Search over pressure for the target lattice parameter c of SrTi2PbS6 (P4/mmm)

The goal is the pressure that brings the lattice parameter c of SrTi2PbS6 (P4/mmm) to 9.39 Å, with a tolerance of 0.01 Å. The runs use PBEsol in VASP. Only the settings 0, 1, 2 and 3 GPa are available for runs.

The first run, at 2 GPa, gives 9.35 Å. The value so far is too low. Since pressure usually shortens the lattice parameters, the search moves to 0 GPa, which gives 9.42 Å. A linear estimate from the last two runs puts the target near 0.9 GPa. We run at 1 GPa, the closest available setting, and obtain 9.39 Å. This value falls within the tolerance, and the search concludes.